The task is to find the biaxial strain in its plane at which GaTe (single layer) has a minimum direct gap of 1.249 eV, within 0.020 eV, using PBE calculations in GPAW 26.7.0. Here the choice is restricted: a run can be set up at 0, +0.8, +1.6 and +2.4 %, but nowhere else.

To begin with, a calculation at 0 % yields 1.694 eV.
With the first run at a limit of the range and its value too high, the remaining candidates all lie on one side. Trying +1.6 % next gives 1.385 eV.
A linear estimate puts the target at about +2.30 %. With +2.4 % as the closest available setting, the calculation returns 1.249 eV.
With that, the target of 1.249 eV is met within the tolerance after three runs.